Goal: among 13 crystals that contain platinum, find one with a maximum zone-centre phonon frequency without LO shift of 339.42 cm⁻¹, within 10.00 cm⁻¹. Maximum zone-centre phonon frequency without LO shift is calculated one candidate at a time with r2SCAN+rVV10 in VASP 6.6.1. Known mean atomic mass for each candidate:

```
candidate           mean atomic mass (u)
PtO2 (CdI2 type)                   75.69
PtS2 (CdI2 type)                   86.40
PtMoTe4 (P-6m2)                   133.57
PtSiSnC (R3m)                      88.47
PtSe2 (CdI2 type)                 117.67
PtSnSe2S2 (P2/m)                   89.31
AlPt (CsCl type)                  111.03
MnPt3 (Cu3Au type)                160.04
NbPt3S8 (P-3m1)                    77.89
PtSnS4 (P-3m1)                     73.67
Pt2TeSe2S (P3m1)                  117.96
CoPt (CsCl type)                  127.01
YPt3 (Cu3Au type)                 168.54
```

Earlier results for crystals that contain platinum show that a higher mean atomic mass mostly comes with a lower maximum zone-centre phonon frequency without LO shift. This guides the choice of candidate.

Run 1, PtMoTe4: 272.56 cm⁻¹. This lies below the target. A crystal with a lower mean atomic mass is tried next: Pt2TeSe2S, at 117.96 u. The result is 307.03 cm⁻¹. The last two points, joined by a straight line, reach the target at mean atomic mass ≈ 103.29 u. Next AlPt (111.03 u): 229.35 cm⁻¹. The result for AlPt moved away from the target, against the rule of thumb. Mean atomic mass is not all that counts. Result too low. Next candidate PtSnSe2S2, mean atomic mass 89.31 u, lower than before. Result 311.50 cm⁻¹. Line through the last two results: mean atomic mass ≈ 81.93 u. Nearest candidate left is NbPt3S8 at 77.89 u. It gives 348.34 cm⁻¹. Match found after five runs: this is the crystal that was sought.